Which of 15 crystals of space group C2 that contain oxygen has a mean nearest-neighbour distance of 1.98 Å, within 0.02 Å? The mean nearest-neighbour distance is calculated for one candidate at a time with MACE-MPA-0 in MACE 0.3.16.

Each candidate's mean atomic mass is already available, as listed here.

| candidate | mean atomic mass (u) |
|---|---|
| Si4GeC3O16 | 19.9 |
| HfSi3O8 | 32.6 |
| Mg2ZnCdW4O16 | 50.7 |
| LaY3Ta2Nb2O16 | 50.4 |
| TiGe2O6 | 32.1 |
| LuYSi2O7 | 39.3 |
| LiNbP3HO10 | 22.1 |
| BPS2O2 | 23.0 |
| YScSi2O7 | 27.5 |
| Li4C2SO5 | 13.7 |
| CaMn2Si4O12 | 23.9 |
| AuB3O6 | 32.5 |
| CaZrTa2O8 | 51.8 |
| CdSi2SnO7 | 36.3 |
| Li4Al3GaO8 | 19.2 |

The choice of candidate follows a pattern seen earlier for crystals of space group C2 that contain oxygen. Where the mean atomic mass is higher, the mean nearest-neighbour distance is mostly larger as well. First comes CaMn2Si4O12, whose mean nearest-neighbour distance is 1.71 Å. This is too low, so a crystal with a higher mean atomic mass is next: LuYSi2O7, with 39.3 u. It gives 1.75 Å. To raise the result, we choose Mg2ZnCdW4O16, whose mean atomic mass of 50.7 u is higher. The calculation gives 1.93 Å. Too low. The next candidate should have a higher mean atomic mass, so we take CaZrTa2O8 (51.8 u). Its result is 1.97 Å. With a value this close to the target of 1.98 Å, this crystal is the answer, found after four runs.